We look for the share of Cs replaced by K that gives Cs3ScV2O8 (P-3m1) a lattice parameter c of 7.8451 Å, within 0.0400 Å. Each run is a PBE calculation in Quantum ESPRESSO. Runs were possible at a fixed set of settings only. These were 0, 33.3, 66.7 and 100 %.

We start at 33.3 %. The result is 8.2293 Å. The result is above the target. We need a second point to learn the direction. At 0 %, we get 8.4537 Å. A straight line through the last two runs hits the target at about 90 %. The nearest available setting is 100 %. It gives 7.5562 Å. A linear estimate puts the target at roughly 68 %. We try 66.7 %, the nearest setting, and get 7.8345 Å. The value is within the tolerance. No further runs are needed.